### Adjusting the pressure to reach a target lattice parameter b in GaCo4Ge3 (Pmc2_1)

The question was at which pressure the lattice parameter b of GaCo4Ge3 (Pmc2_1) comes to 11.17 Å, within 0.01 Å. I answered it by calculations with PBE in CP2K. Runs are possible only at the following settings: 0, 1.5, 3, 4.5 and 6 GPa.

At 4.5 GPa, the first calculation gave 11.11 Å.

It is known that pressure usually shortens the lattice parameters. As the value was too low, the next run used 1.5 GPa, and the result was 11.24 Å.

The last two runs, joined by a straight line, suggest about 3.1 GPa. At 3 GPa, the nearest setting available, the result was 11.17 Å.

As this is within the tolerance, no further runs were needed. The search took three runs in total.